## Searching among crystals of space group Pm for a prescribed longitudinal speed of sound

Which of 17 crystals of space group Pm has a longitudinal speed of sound of 9.41 km/s, within 0.20 km/s? We calculate the longitudinal speed of sound one candidate at a time with PET-OMAD-S in UPET 0.3.1. The mean atomic mass of each candidate is already known and listed below.

```
candidate,mean atomic mass (u)
Al5GaN6,24.1
HfTi3Si3Ge,59.9
Ag3Ir3W4Mo2,152.3
Sc4AlGa3N8,33.0
Al2Ga2PN3,33.3
HfSi7C8,29.4
Al2In3AsPN3,54.6
Cd2Ag4GeSnS8,69.0
Ag6AsPTe8,110.9
Sc2ZnSnN4,41.3
ScRh6Te2C2,85.6
Zn3PbTeSe2S,90.1
Ba4I5Cl3,107.5
AlIn3N4,53.4
Mo4SiGe7,76.7
ZrTi3Si4,43.4
YScIn2N4,52.4
```

Prior data on crystals of space group Pm link a higher mean atomic mass with a lower longitudinal speed of sound in most cases. This relation directs the search.

1. The first candidate is Sc2ZnSnN4, with a longitudinal speed of sound of 6.35 km/s.
2. To raise the result, the search moves to a lower mean atomic mass with Al5GaN6 (24.1 u), which gives 9.54 km/s.

No further candidates need to be examined, since this crystal meets the tolerance.